The aim is to locate the biaxial strain in its plane for which the ionisation energy of GeSnI4 (single layer) comes to 6.22 eV within 0.01 eV, using HSE06+D3(BJ) in VASP 6.6.1. Before these calculations, all structures had been relaxed with PBE. Keep in mind that the available settings are limited to -1.5, -0.75, 0, +0.75 and +1.5 %.

A first calculation at 0 % comes out at 6.31 eV.

That is higher than wanted. To find out in which direction to move, a second run was done at +1.5 %, with the result 6.41 eV.

Drawing a straight line through the two most recent points puts the target near -1.35 %, so the next run is at -1.5 %, the closest setting available, and it yields 6.21 eV.

That falls within the tolerance, so no further runs are needed.